The aim was to find the pressure at which the band gap of In2SeS (P3m1) reached 0.384 eV, within 0.010 eV. This was determined by calculations with PBEsol+D3(BJ) in Quantum ESPRESSO. The crystal structures had been relaxed beforehand with PBE+D3(BJ). At no setting other than 0, 1.5, 3 and 6 GPa was a run possible.

A first calculation at 3 GPa yielded 0.507 eV. The value lay above the target. Since a single run gave no direction, a second was made at 6 GPa, giving 0.678 eV. A linear estimate from the last two runs gave about 0.8 GPa, and the calculation was therefore made at 1.5 GPa, the nearest setting, yielding 0.420 eV. The direction was right but the step too short, and a run further on, at 0 GPa, followed, giving 0.380 eV. The result lay within the tolerance around the target of 0.384 eV, so no further run was made. Interpolated between the runs, 0.384 eV itself would have been obtained at about 0.15 GPa.